This section looks for the biaxial strain in the (001) plane that brings the density of CuO (P4_2/mmc) to 5.78 g/cm³ within 0.02 g/cm³. Each run is a PBE calculation in Quantum ESPRESSO. The available settings are -1.5, 0, +1.5 and +3 %. Nothing in between can be computed.

The first setting is 0 %, which gives 5.91 g/cm³.

We know that stretching a crystal usually lowers its density. With the current value too high, that points towards +3 %, and the run there gives 5.68 g/cm³.

A linear estimate from the last two runs points to about +1.7 %. We take +1.5 %, the closest available setting, and get 5.79 g/cm³.

This is within the tolerance of the target, so the search stops here.